On the strain along [110] under uniaxial stress required for a given minimum optical phonon frequency of Ba2ZrTiO6 (Fm-3m)

At what strain along [110] under uniaxial stress does the minimum optical phonon frequency of Ba2ZrTiO6 (Fm-3m) reach 100 cm⁻¹, to within 1 cm⁻¹? This question is addressed here by calculations with PBEsol in the unnamed plane-wave code. The set of settings at which calculations were possible is limited to 0, +0.5, +1 and +1.5 %.

The search begins at 0 %, where the value obtained is 110 cm⁻¹. A value that is too high at an extreme setting leaves only one direction open. Accordingly, +0.5 % was examined next, and it gave 106 cm⁻¹. The change was in the right direction but insufficient. Continuing in the same direction, a calculation at +1 % gives 100 cm⁻¹. This lies within the tolerance around the target of 100 cm⁻¹, and the search ends after three runs.

A summary of all runs, in the sequence in which they were made, is provided below.

```
strain (%)  min. optical phonon at Γ (cm⁻¹)
0                                       110
0.5                                     106
1                                       100
```